## Looking among films with (11-20) faces for one with a given ionisation energy

Among 13 films with (11-20) faces, which one reaches an ionisation energy of 5.457 eV, within 0.100 eV? Candidates are calculated one by one with PBE in Quantum ESPRESSO 7.5. From earlier calculations, the band gap of each candidate is already known:

\begin{tabular}{lrrr}
\hline
candidate & crystal structure & film & band gap (eV) \\
\hline
ZnCd3HgTe5(11-20) & R3m & 9.2 Å & 1.198 \\
Mg2Sn2BiAs3(11-20) & – & 9 Å, Bi at the surface & 0.347 \\
CsGeCl3(11-20) & R3m & 3.9 Å & 3.524 \\
Al2Ga3As3P2(11-20) & R3m & 4.0 Å & 1.837 \\
Al2AsP(11-20) & P3m1 & 5.9 Å & 1.093 \\
SiGeSn2(11-20) & P3m1 & 6.4 Å, H-capped & 1.524 \\
Y2ScInN4(11-20) & R-3m & 6.8 Å & 1.032 \\
LiTaO3(11-20) & R-3 & 5.3 Å & 4.006 \\
YScInN3(11-20) & P3m1 & 5.0 Å & 0.423 \\
Ge2SnTe2Se(11-20) & P3m1 & 6.3 Å & 0.603 \\
Ga5SbAs2P2(11-20) & R3m & 6.1 Å & 0.377 \\
MgZn4S5(11-20) & R3m & 7.8 Å & 2.685 \\
YScAlN3(11-20) & P3m1 & 4.8 Å & 0.682 \\
\hline
\end{tabular}

Among films with (11-20) faces, a larger band gap mostly goes with a higher ionisation energy, at least in earlier results. That is a useful guide here. The first candidate is MgZn4S5(11-20), and its ionisation energy comes out as 6.215 eV. To bring the value down, Al2Ga3As3P2(11-20) is next, as its band gap is smaller (1.837 eV). The result is 5.489 eV. It falls within the tolerance, so the crystal has been found.